### In-plane stress of AlF3 (ReO3 type) as a function of biaxial strain in the (001) plane

The aim here is to find the biaxial strain in the (001) plane at which AlF3 (ReO3 type) has an in-plane stress of 6.07 GPa, give or take 0.70 GPa. Each run uses r2SCAN+D3(BJ) in GPAW 26.7.0. Runs can be done only at -2, -1, +1 and +2 %, and at no other settings.

The first run, at -2 %, gives -7.60 GPa. +1 % comes next, because the value is too low and more stretching needs more tensile stress. This run gives 3.20 GPa.

A linear estimate from the last two runs points to about +1.8 %. The closest setting we can use is +2 %, and it gives 6.14 GPa. That falls within tolerance, which finishes the search in three runs.

The table that follows gathers the runs described above, listed in the order they were made.

\begin{tabular}{lr}
\hline
strain (\%) & in-plane stress (GPa) \\
\hline
-2 & -7.60 \\
1 & 3.20 \\
2 & 6.14 \\
\hline
\end{tabular}